Searching crystals of space group Pmm2 for a wanted minimum direct gap

We're looking through 9 crystals of space group Pmm2 for a minimum direct gap of 1.45 eV, with a tolerance of 0.07 eV. The minimum direct gap of each candidate is calculated with PBE in VASP as we go. The table below lists the volume per atom of each candidate, known from earlier calculations.

```
candidate,volume per atom (Å³)
K2TaNbO6,13.22
Ta3VO10,12.40
B4SbAs2P,14.39
Ba2ScTaO6,14.49
SrHf2PbO6,14.38
ZrHf3Se8,23.98
Pb4Te2SeS,32.00
NbAlPb2O6,12.64
Zr3HfSe8,24.18
```

Going by earlier results for crystals of space group Pmm2, those whose volume per atom is larger mostly have a minimum direct gap that is smaller. That steers the next pick.

We start with K2TaNbO6, whose minimum direct gap comes out as 2.12 eV. The result exceeds the target, and the search turns to a larger volume per atom. The choice is Ba2ScTaO6, at 14.49 Å³, which yields 1.60 eV. That is too high, so a crystal with a larger volume per atom comes next: ZrHf3Se8, with a volume per atom of 23.98 Å³. It gives 0.28 eV. So this is where the search ends up after three runs. From the results so far and the rule we used to steer it, the crystal we want should have a volume per atom between 14.49 Å³ and 23.98 Å³, with 1.45 eV as the goal. None of the candidates we haven't tried yet falls inside that range. The closest result was for Ba2ScTaO6, at 1.60 eV.